### On the choice of strain along [0001] under uniaxial stress that gives TiFe2 (P6_3/mmc) a desired density

The question here is at which strain along [0001] under uniaxial stress the density of TiFe2 (P6_3/mmc) reaches 6.623 g/cm³, within 0.005 g/cm³, and calculations with EAM in LAMMPS 22 Jul 2025 are used to answer it. The calculations, however, can be carried out only at the settings 0, +1.2, +2.4 and +3.6 %, and the answer must therefore be sought among these values.

Starting at 0 %, one obtains 6.656 g/cm³. It is known that stretching a crystal usually lowers its density. With the current value too high, this fixes the side on which the search must continue, and the run with +1.2 % returned 6.621 g/cm³. The result falls within the tolerance of the target, and the search is complete after two runs.